This section finds the biaxial strain in the (0001) plane that gives Zn3TeSeS (P3m1) a minimum direct gap of 0.37 eV. The tolerance is 0.01 eV. PBE calculations in FLEUR MaX-R8.1 are used. The available settings are -1.5, -0.75, 0, +0.75 and +1.5 %. No other settings can be run.

First run: 0 %, giving 0.32 eV. This is too low. One run does not show which way to go, so a second run is made at +0.75 %. It gives 0.35 eV. From a straight line through the last two points, the target lies at about +1.25 %. The run at +1.5 % gives 0.37 eV. The result meets the target of 0.37 eV within the tolerance. The search ends after three runs.